For MnAlCo2 (Heusler), the question is what biaxial strain in the (110) plane gives a strain normal to the plane of 0.45 %, within 0.09 %. Runs at different settings were calculated in MACE with MACE-MPA-0. It should be kept in mind that runs are possible only at -1.6, -0.8, +0.8 and +1.6 %.

Starting at −1.6 %, the calculated value is 0.87 %. At this stage the value is too high. Since a crystal that is stretched in a plane usually gets thinner across it, the search moved to −0.8 %, and the calculation there gave 0.44 %. Since this lies within the tolerance, no further runs are needed. Interpolation between the runs gives about −0.819 % as the setting for exactly 0.45 %.